### Lattice parameter a of GeSb2S4 (I-4m2) as a function of pressure, and where it meets the target

Using SevenNet-l3i5 in SevenNet, I looked for the pressure that brings the lattice parameter a of GeSb2S4 (I-4m2) to 5.497 Å, to within 0.003 Å. Keep in mind that we can run it at 0, 0.5, 1, 1.5 and 2 GPa, and at no other setting.

The first run was at 0 GPa, with a result of 5.515 Å. The value so far is too high. Since pressure usually shortens the lattice parameters, the next setting belongs on the side that corrects this, so I tried 1 GPa, which gives 5.489 Å. Drawing a straight line through the last two results puts the target at roughly 0.69 GPa. The closest setting I could use was 0.5 GPa, and it gave 5.502 Å. The two neighbouring settings 0.5 GPa and 1 GPa give results on either side of 5.497 Å, and neither is within the tolerance. The better of them is 0.5 GPa, with 5.502 Å. A straight line between the two results meets the target at about 0.69 GPa, which falls between the available settings.

The runs described so far are listed below in the order they were made.

| pressure (GPa) | a (Å) |
|---|---|
| 0 | 5.515 |
| 1 | 5.489 |
| 0.5 | 5.502 |